The aim was to find which of 9 crystals that contain nitrogen had a Young's modulus of 272.8 GPa, within 6.0 GPa. The Young's modulus was calculated for one candidate at a time with SevenNet-l3i5 in SevenNet.

The candidates, with their formation energy from earlier calculations, were as follows.

\begin{tabular}{lrr}
\hline
candidate & structure & formation energy (eV/atom) \\
\hline
Mg4N & Pm-3m & -0.125 \\
Sc5InN6 & C2/m & -1.572 \\
GaAlN2 & P4/mmm & -0.600 \\
SiGe2CN4O2 & P1 & -0.607 \\
Al3Ga2N5 & R3m & -1.063 \\
TiWCN & R3m & -0.668 \\
Sc5In2N7 & C2/m & -1.304 \\
CdSiN2 & P3m1 & -0.124 \\
TiMoN2 & P-3m1 & -0.971 \\
\hline
\end{tabular}

Among crystals that contain nitrogen, earlier results had shown that the Young's modulus was mostly lower where the formation energy was higher. The candidates were picked with this in mind.

For Mg4N, the first candidate, the Young's modulus came out as 82.0 GPa.

Since the value fell short of the target, Sc5In2N7, with its lower formation energy of −1.304 eV/atom, was taken next, giving 275.6 GPa.

This one fell within the tolerance and was taken as the result of the search for 272.8 GPa.